Here the target is an electron affinity of 4.47 eV, within 0.02 eV. There are 8 films that contain arsenic to choose from. We work through them one at a time with r2SCAN in VASP. The calculations used structures already relaxed with a different method, PBE.

Each candidate's band gap is already known from earlier work. Here they are.

| candidate | crystal structure | film | band gap (eV) |
|---|---|---|---|
| Ga5As2P3(100) | I-4m2 | 7.9 Å | 1.400 |
| GaIn2Sb2As(010) | Imm2 | 13.5 Å | 0.177 |
| TlAs(110) | zinc blende | 6.7 Å | 0.412 |
| AlIn4As4P(11-20) | R3m | 4.3 Å | 1.996 |
| AlGa2SbAs2(100) | I-4m2 | 8.4 Å | 1.056 |
| Ga3As2N(100) | Imm2 | 7.6 Å | 1.481 |
| In5Sb4As(100) | I-4m2 | 9.3 Å | 0.827 |
| BaRu2As2(101) | I4/mmm | 4.0 Å | 0.168 |

Earlier work on films that contain arsenic helps here. In those crystals, the electron affinity mostly falls as the band gap rises. So we pick candidates accordingly.

Start with Ga3As2N(100). The calculated electron affinity is 3.98 eV. The value falls short. We choose TlAs(110) next, since its band gap, 0.412 eV, is smaller. It gives 4.46 eV. The search ends with TlAs(110), at 4.46 eV, after two runs.